### Screening films that contain titanium by density of states near the Fermi level

We search 11 films that contain titanium for a density of states near the Fermi level of 1.733 states/eV per atom, within 0.040 states/eV per atom. Candidates are calculated one by one with PBE in CP2K 2026.2.

The table below shows the mean nearest-neighbour distance of each candidate, as found in earlier calculations.

```
candidate      crystal structure                     film  mean nearest-neighbour distance (Å)
TiW2(001)                   Fmmm                   13.3 Å                                2.694
TiWN2(10-10)               P-3m1                    7.3 Å                                2.083
TiTaSi4(010)                P2/c                    8.6 Å                                2.557
TiCuO2(11-20)               R-3m                    4.4 Å                                1.908
TiPdSi2(001)              P2_1/m                   13.7 Å                                2.444
TiSi(100)                      –  10 Å, Si at the surface                                2.451
TiPtSi2(100)              Pmn2_1                    8.1 Å                                2.515
TiMo(110)                      –   9 Å, Ti at the surface                                2.698
TiIrSi2(100)              Pmn2_1                    5.9 Å                                2.475
Ti2NbN3(010)                Immm                    4.3 Å                                2.108
ZrTi2(10-10)              P6/mmm                   16.1 Å                                2.775
```

A guide for films that contain titanium: when the mean nearest-neighbour distance is larger, the density of states near the Fermi level is mostly higher. Earlier results show this. The first calculation, for TiIrSi2(100), gives a density of states near the Fermi level of 0.620 states/eV per atom. That is too low. So we take a crystal with a larger mean nearest-neighbour distance: TiMo(110), at 2.698 Å. It gives 1.756 states/eV per atom. So this crystal is the one. The search took two runs.